The minimum direct gap of crystals of space group R3m: a targeted search

This page records a search among 12 crystals of space group R3m for a minimum direct gap of 2.381 eV (tolerance 0.080 eV). Each candidate was calculated individually with PBE+D3(BJ) as implemented in SIESTA 5.4.2.

The following table lists the formation energy of each candidate, taken from earlier calculations.

```json
[
  {"candidate": "Mg4CdSe5", "formation energy (eV/atom)": -1.1108},
  {"candidate": "MgHgTeSe", "formation energy (eV/atom)": -0.5489},
  {"candidate": "CuAgIBr", "formation energy (eV/atom)": -0.3089},
  {"candidate": "InBAsP", "formation energy (eV/atom)": 0.1248},
  {"candidate": "GaInSeS", "formation energy (eV/atom)": -0.5689},
  {"candidate": "LuTlPI", "formation energy (eV/atom)": -1.0786},
  {"candidate": "Mg4CdTe5", "formation energy (eV/atom)": -0.6956},
  {"candidate": "Mg2BiCl", "formation energy (eV/atom)": -0.6269},
  {"candidate": "RbLuAsI", "formation energy (eV/atom)": -1.3497},
  {"candidate": "Mg4CdS5", "formation energy (eV/atom)": -1.3488},
  {"candidate": "MgSiN2", "formation energy (eV/atom)": -1.0498},
  {"candidate": "AlGa4As5", "formation energy (eV/atom)": -0.3522}
]
```

For crystals of space group R3m, earlier results indicate that the minimum direct gap is mostly smaller where the formation energy is higher. The choice of candidates follows this tendency. The first candidate is MgHgTeSe, whose minimum direct gap comes out as 0.533 eV. To raise the result, a candidate with a lower formation energy is needed. Mg4CdS5, at -1.3488 eV/atom, gives 2.436 eV. The result falls within the tolerance, so this crystal is the one that was looked for, and the search ends after two runs.